The aim was to find, among 11 crystals of space group P6_3/mmc that contain nitrogen, one whose density is 5.946 g/cm³ to within 0.400 g/cm³. I used PET-OMat-S in UPET 0.3.1 and calculated one candidate at a time.

I already had the mean atomic mass for each candidate, as given below.

| candidate | mean atomic mass (u) |
|---|---|
| Hf4GaN3 | 103.21 |
| AlN | 20.49 |
| WN | 98.92 |
| MgSc2N | 32.06 |
| VMoN2 | 43.73 |
| HfMo2N3 | 68.74 |
| InN | 64.41 |
| MgCrN2 | 26.08 |
| GaGeN2 | 42.59 |
| V2AlN | 35.72 |
| GaN | 41.87 |

I relied on a trend seen in earlier results for crystals of space group P6_3/mmc that contain nitrogen: where the mean atomic mass is higher, the density is mostly higher as well.

My first calculation was for WN. The result is 15.948 g/cm³. That is too high, so I turned next to a crystal with a lower mean atomic mass: MgSc2N, whose mean atomic mass is 32.06 u. It gives 2.973 g/cm³. A straight line through the last two results puts the target at a mean atomic mass of about 47.38 u. Of the remaining candidates, VMoN2 comes nearest, at 43.73 u. It gives 7.693 g/cm³. The linear estimate from the last two results is a mean atomic mass of about 39.41 u. Among the remaining crystals, GaN with 41.87 u is nearest, and its result is 5.982 g/cm³. So this is the crystal that the search was meant to find, reached after four runs.